A screen of crystals that contain chlorine by bulk modulus

Among 12 crystals that contain chlorine, one was sought with a bulk modulus of 18.1 GPa, within 1.0 GPa. The PBE calculations, run in VASP, took one candidate at a time. The formation energy of the candidates had been calculated before, and the values appear in the table below.

| candidate | structure | formation energy (eV/atom) |
|---|---|---|
| CuCl | rock salt | -0.2323 |
| BaTeCNCl | P2_1/m | -0.9438 |
| Rb3BrCl2 | P-3m1 | -1.8644 |
| Na3LiCl4 | P-43m | -1.7825 |
| Cs3KCl4 | Pm-3m | -1.9701 |
| AgCl | rock salt | -0.4437 |
| CsRbCl2 | R-3m | -1.9830 |
| K2ReCl6 | Fm-3m | -1.3042 |
| Pb2BrClF2 | P4mm | -1.7645 |
| Cd4P6ICl | C2 | -0.3236 |
| Cs2CdCl4 | I4/mmm | -1.6684 |
| Cs2SnPbCl6 | P4/mmm | -1.5121 |

The choice of candidates drew on a pattern seen earlier in crystals that contain chlorine: where the formation energy was higher, the bulk modulus was mostly higher as well.

The calculation for Pb2BrClF2, the first candidate, gave 35.1 GPa. With the result too high, the next pick was CsRbCl2, whose formation energy was lower at -1.9830 eV/atom. It gave 13.2 GPa. Fitting a straight line to the two latest results gave a formation energy of about -1.9341 eV/atom. The nearest remaining candidate, Cs3KCl4 with -1.9701 eV/atom, yielded 13.2 GPa. With the result too low, the next pick was Na3LiCl4, whose formation energy was higher at -1.7825 eV/atom. It gave 18.5 GPa. That was close enough to 18.1 GPa, so this crystal was the one the search had been looking for. It took four runs.